Calculations with PET-OMat-S+D3(BJ), performed in UPET 0.3.1, are used to locate the pressure at which AlB3N4 (Imm2) has a density of 2.43 g/cm³, within 0.01 g/cm³. Calculations are available only at the following settings: 0, 0.5, 1, 1.5 and 2 GPa.

A first calculation at 0 GPa yields 2.26 g/cm³. It is well established that pressure raises the density. As the current result was too low, the setting 0.5 GPa was the sensible next choice, and it returned 2.30 g/cm³.

A straight line through the last two runs reaches the target at about 2.13 GPa. The nearest available setting is 2 GPa, which gives 2.43 g/cm³. With this result inside the tolerance, the search is complete after three runs.